This part looks for the biaxial strain in the (001) plane that gives Ba8Sb4H2O (I4/mmm) a strain normal to the plane of -1.252 %, within 0.100 %. All runs use PET-OMat-S in UPET. The workflow supports runs at -2.4, -1.2, +1.2 and +2.4 % and at no other settings.

At -1.2 %, the first run gives 0.623 %.
So far the result is too high. We know that a crystal that is stretched in a plane usually gets thinner across it, and that points the search toward +2.4 %. The run with +2.4 % gave -1.183 %.
With that, the result is within the tolerance and the search is done.